For MgSc (CsCl type), which strain along [110] under uniaxial stress gives a volume per atom of 22.604 Å³, to within 0.020 Å³? Calculations with PBEsol, run in GPAW 26.7.0, will tell us. The set of available settings is limited to -1.6, -0.8, 0, +0.8 and +1.6 %.

A first run at 0 % yields 22.554 Å³. Our value is too low. It is known that stretching a crystal usually gives it more volume, so the search continues with +1.6 %. This gives 22.732 Å³.

From a straight line through the two most recent points, the target lies near +0.45 %. At +0.8 %, the nearest available setting, the result is 22.638 Å³. Between 0 % and +0.8 % the result passes through 22.604 Å³, but neither setting gives a value within the tolerance. The nearer one is +0.8 %, with 22.638 Å³. On a straight line between the two results, the target would sit at approximately +0.48 %.

For reference, all of the runs are collected in the following table in the order they were made.

```
strain (%)  volume per atom (Å³)
0                         22.554
1.6                       22.732
0.8                       22.638
```